Task: find the share of Zn replaced by Cd at which Mg4Zn3O7 (C2/m) has a volume per atom of 10.0 Å³ (tolerance 0.1 Å³). Calculations are run with r2SCAN+rVV10 in the unnamed plane-wave code. Calculations can be carried out at 0, 33.3, 66.7 and 100 % and at no other settings.

Starting at 100 %, a value of 11.0 Å³ is found. The first run was made at an end of the available range and gave a value that was too high, so only settings on one side remain. 66.7 % was run next and gave 10.5 Å³. A straight line through the last two runs reaches the target at about 33 %. The nearest available setting, 33.3 %, gives 10.0 Å³. This is within the tolerance, and the search ends.

All runs described above are listed below in the order in which they were carried out.

| share replaced (%) | volume per atom (Å³) |
|---|---|
| 100 | 11.0 |
| 66.7 | 10.5 |
| 33.3 | 10.0 |